We look for the biaxial strain in the (001) plane that brings the in-plane stress of ZnCdTe2 (Cm) to -1.003 GPa, allowing a tolerance of 0.200 GPa. The calculations use MACE-MPA-0+D3(BJ) in MACE. Calculations are available only at -3, -1.5, +1.5 and +3 %, so the answer has to be one of these settings.

We begin at -3 % and obtain -1.859 GPa. Because more stretching needs more tensile stress and the current value is too low, the search moves to +1.5 %. The result there is 0.826 GPa. A straight line through the last two runs reaches the target at about -1.6 %. The nearest available setting is -1.5 %, which gives -0.900 GPa. That is close enough to -1.003 GPa, and the search stops after three runs.